Goal: find, among 12 crystals that contain phosphorus, a crystal with a lattice thermal conductivity at 300 K of 61 W/(m K), within 3 W/(m K). We run PET-OMat-S in UPET 0.3.1 on one candidate at a time.

The table below collects the transverse speed of sound of the candidates, as found in earlier calculations.

| candidate | structure | transverse speed of sound (km/s) |
|---|---|---|
| AlP | wurtzite | 4.5 |
| Ga7Sb2As2P3 | R3m | 2.7 |
| Ga5SbAs3P | R3m | 2.7 |
| Al2InP2N | I-4m2 | 3.4 |
| GaB3P4 | P-43m | 5.4 |
| Al2In2SbP3 | Amm2 | 2.8 |
| Al3P2N | Imm2 | 4.7 |
| CdP2O6 | P-31m | 4.0 |
| Ga2InAsP2 | P3m1 | 2.9 |
| AlBP2 | R3m | 5.2 |
| CaMg2P2 | P-3m1 | 4.2 |
| GaIn4Sb2P3 | Imm2 | 2.3 |

Looking at earlier results for crystals that contain phosphorus, we see that a higher transverse speed of sound usually comes with a higher lattice thermal conductivity at 300 K. That tells us where to look. We start with CdP2O6, and its lattice thermal conductivity at 300 K comes out at 14 W/(m K). Since the result is below the target, we pick GaB3P4 with its higher transverse speed of sound of 5.4 km/s. That gives 78 W/(m K). A straight line through the last two results puts the target at a transverse speed of sound of about 5.0 km/s. The closest remaining candidate is AlBP2, at 5.2 km/s, and it gives 59 W/(m K). That matches the target of 61 W/(m K) within the tolerance, so this crystal is the one we wanted.